Lattice parameter c of SiGeO4 (P-3m1) as a function of pressure

At what pressure does the lattice parameter c of SiGeO4 (P-3m1) equal 8.87 Å to within 0.01 Å? This is determined by PBE calculations in VASP. Runs can be performed at 0, 2, 4 and 6 GPa, and at no other setting.

Run 1: at 0 GPa, result 8.99 Å.

The setting 4 GPa is chosen next, since the value so far is too high and pressure usually shortens the lattice parameters. The calculation at 4 GPa gives 8.91 Å.

Assuming a straight line through the last two results, the target lies near 6.0 GPa. The run is made at the closest available setting, 6 GPa, and gives 8.87 Å.

The deviation from 8.87 Å is within the tolerance. The search is complete after three runs.